### Locating the pressure at which MoO2 (P4_2/mnm) attains a prescribed lattice parameter a

This section follows a search for the pressure that gives MoO2 (P4_2/mnm) a lattice parameter a of 4.644 Å, within 0.003 Å, the lattice parameter a being calculated with PBE in the unnamed plane-wave code. Runs are possible at no settings other than 0, 3, 6 and 9 GPa, so the question can be answered only to within the spacing of this set.

A first calculation at 0 GPa yields 4.668 Å. It is known that pressure usually shortens the lattice parameters. With the current value too high, this fixes the side on which the search must continue, and the run with 6 GPa returned 4.622 Å. Drawing a straight line through the last two points, one expects the target near 3.1 GPa. The run at 3 GPa, the nearest setting to this, yields 4.644 Å. The value is within the tolerance, so the search stops at this point.